This memo sets out a search for the strain along [001] under uniaxial stress giving MgZn2SnO4 (Cm) a density of 5.756 g/cm³ within 0.006 g/cm³, using LDA calculations in CP2K. Runs are limited to 0, +1.5, +3 and +4.5 %, and no intermediate settings are available.

We began at 0 %, which gives 5.866 g/cm³. With the current result too high, the search moves to +3 %, because stretching a crystal usually lowers its density. The new value is 5.808 g/cm³.

A straight line through the last two runs suggests +5.7 %. The nearest setting that can be used is +4.5 %, giving 5.755 g/cm³. +4.5 % gives 5.755 g/cm³, which satisfies the target. In total, three runs were needed.